The Young's modulus should be 97.5 GPa, within 10.0 GPa. Candidates: 10 crystals that contain rhodium, calculated in turn with PET-OMAD-S in UPET.

The candidates and their volumes per atom, as found in earlier calculations, are as follows.

```
candidate,structure,volume per atom (Å³)
RhRu,P4/mmm,13.4
RhPbBi,Ima2,22.1
CaRh2Ge2,I4/mmm,17.5
NbAl7Rh3W,P312,14.8
TiTaRh6,Fm-3m,13.9
InRh,CsCl type,16.2
LiSc2Rh,Heusler,16.9
Al3NiPtRh,P4mm,13.1
Sc3AuRh2,P-3m1,17.0
Al3Rh,Cu3Au type,14.2
```

Among crystals that contain rhodium, a larger volume per atom has mostly gone with a lower Young's modulus in earlier results. The search uses this to pick candidates.

The search starts at LiSc2Rh, which gives a Young's modulus of 73.6 GPa. Below target. Next is InRh, with a smaller volume per atom of 16.2 Å³: 89.5 GPa. This crystal meets the target within the tolerance. The search stops here.